The question here is the share of Na replaced by Li at which NaYS2 (R-3m) attains a density of 3.331 g/cm³, within 0.005 g/cm³, and it is answered by calculations with PBEsol in VASP. Runs could be performed at 0, 33.3, 66.7 and 100 % and at no other settings.

Starting at 66.7 %, the value obtained is 3.348 g/cm³. This is too high, and one run does not show which way to go, so a second run is made at 0 %. It gives 3.308 g/cm³.

Drawing a straight line through the last two results puts the target near 38 %, so the next run is at 33.3 %, the closest setting available. It gives 3.321 g/cm³. Between 33.3 % and 66.7 %, which are neighbours among the available settings, the target of 3.331 g/cm³ is crossed, yet both results miss the tolerance. Of these, 33.3 % comes closest at 3.321 g/cm³. Linear interpolation places the target near 46 %.